### Setting the lattice parameter a of TiTeSe (single layer) by adjusting the share of Ti replaced by W

This page records a search for the share of Ti replaced by W at which the lattice parameter a of TiTeSe (single layer) comes to 3.607 Å, with a tolerance of 0.009 Å. All runs use PET-OMat-S in UPET 0.3.1. Any answer must be taken from the settings that can actually be run, which are 0, 33.3, 66.7 and 100 %.

The search begins with a run at 100 %, giving 3.439 Å. The first setting tried sits at the edge of the range, and the result was too low. Only settings on one side are left to try. 66.7 % comes next and yields 3.488 Å. The result moved towards the target without reaching it, so 33.3 %, further along, is next. It yields 3.552 Å. Drawing a straight line through the last two results puts the target at roughly 5 %. We therefore run at 0 %, the closest setting available, and get 3.611 Å. The result lies within the tolerance, which ends the search after four runs.